**Which pressure gives BeCdNCl (P3m1) the density we want**

Goal: find the pressure at which the density of BeCdNCl (P3m1) is 5.210 g/cm³, give or take 0.050 g/cm³. The calculations are done with PBEsol in VASP 6.6.1. Runs can only be done at the following settings: 0, 5, 10 and 20 GPa.

Starting at 0 GPa, we get 4.128 g/cm³. So far the result is too low. The physics helps here: pressure raises the density. Following that, we go to 5 GPa, which gives 4.495 g/cm³.

Drawing a straight line through the last two results puts the target near 14.7 GPa. We run the closest setting, 10 GPa, and get 4.764 g/cm³. A linear estimate from the last two runs gives about 18.3 GPa. The nearest setting we can use is 20 GPa, and it gives 5.211 g/cm³. This falls inside the tolerance, so the search is finished.